Crystals of space group Cm: search for a prescribed formation energy

Among 13 crystals of space group Cm, which one has a formation energy of -0.5404 eV/atom, to within 0.1000 eV/atom? Candidates are calculated one after the other with SevenNet-0 in SevenNet. The table below lists the previously calculated volume per atom for each of the candidates.

| candidate | volume per atom (Å³) |
|---|---|
| Mg3Sc2Al3InO12 | 11.248 |
| AlGaAsP | 22.222 |
| CaMg2CdO4 | 14.889 |
| Si2Sn3 | 29.203 |
| Ge2Bi2Te5 | 33.665 |
| ZnGaAgSe3 | 25.157 |
| Ti4Pb2ClO9F | 14.166 |
| AlGa5Sb5As | 29.006 |
| AlIn4BiP4 | 27.458 |
| Mg2Zn5O7 | 12.383 |
| Ba3ZrAl2O8 | 13.924 |
| Si3Ge8Sn3 | 25.290 |
| Ga2In2As3P | 25.851 |

For crystals of space group Cm, previous results indicate that the formation energy is mostly higher where the volume per atom is larger. The next candidate is chosen on this basis.

For AlGa5Sb5As, the first crystal considered, the calculation gives -0.1737 eV/atom.

The target has been exceeded, which calls for a smaller volume per atom. The next candidate is AlIn4BiP4, with 27.458 Å³, and the result is -0.1876 eV/atom.

This is too high, so a crystal with a smaller volume per atom is chosen next: Si3Ge8Sn3, with a volume per atom of 25.290 Å³. It gives 0.0474 eV/atom.

The result for Si3Ge8Sn3 moved away from the target, contrary to the rule of thumb, which shows that the volume per atom is not the only factor. The search continues. As the result is too high, a candidate with a smaller volume per atom is taken next. For AlGaAsP (22.222 Å³), the calculation gives -0.4796 eV/atom.

This crystal meets the criterion, and no further candidates need to be examined.